Dependence of the Fermi velocity of Al (fcc) on biaxial strain in the (111) plane

The search determines the biaxial strain in the (111) plane at which the Fermi velocity of Al (fcc) reaches 14.957 ×10⁵ m/s to within 0.007 ×10⁵ m/s, using PBEsol calculations in the unnamed plane-wave code. Values exist only at -0.8, 0, +0.8 and +1.6 %, with no intermediate settings.

The first run, at 0 %, gives 14.942 ×10⁵ m/s. As the value is too low and the trend unknown, a second run at −0.8 % yields 14.960 ×10⁵ m/s. This is within the tolerance of the target, and the search ends.